This study seeks the strain along [001] under uniaxial stress that brings the volume per atom of Zr3HfO8 (P-4m2) to 10.979 Å³, within 0.010 Å³, by means of PET-MAD-S 1.6 calculations with UPET. The available runs are restricted to settings of -3, -2, -1 and 0 %.

The search starts at 0 % and returns 11.252 Å³. The value obtained so far is too high. Since stretching a crystal usually gives it more volume, the next run used -2 %, which gave 11.072 Å³. A straight line through the last two runs reaches the target at approximately -3.0 %. The nearest available setting, -3 %, gives 10.982 Å³. This value lies within the tolerance, and the search therefore ends after three runs.